# Biaxial strain in its plane as a means of setting the band gap of Ge2SeS (single layer)

The aim is to find the biaxial strain in its plane at which Ge2SeS (single layer) has a band gap of 0.72 eV, to within 0.03 eV. Calculations were carried out with WC in GPAW. Runs can be carried out at -2, -1, 0, +1 and +2 % and at no other settings.

The first run, at 0 %, gives 1.04 eV. This is above the target. Since a single run does not show which direction to take, a second run is made at +1 %, giving 1.14 eV.

Reversing direction to −1 % gives 0.88 eV, as the previous step had led away from the target. According to a straight line through the last two values, the target should be met at roughly −2.2 %. The run at −2 %, the nearest setting available, gives 0.71 eV. This agrees with the target of 0.72 eV within the tolerance, and the search ends after four runs.